Finding the pressure at which NaZn2 (P6/mmm) attains a target density of states near the Fermi level

To find the pressure that gives NaZn2 (P6/mmm) a density of states near the Fermi level of 0.290 states/eV per atom within 0.005 states/eV per atom, I ran a series of LDA calculations with GPAW 26.7.0. All structures had first been relaxed using PBEsol. Only a fixed set of settings could be run, namely 0, 4, 8 and 16 GPa.

A first run at 0 GPa resulted in 0.343 states/eV per atom. Since the first result, taken at the outermost setting, was too high, only one direction was left to explore. The next run used 4 GPa and returned 0.289 states/eV per atom. The result meets the target of 0.290 states/eV per atom within the tolerance, which ended the search after two runs.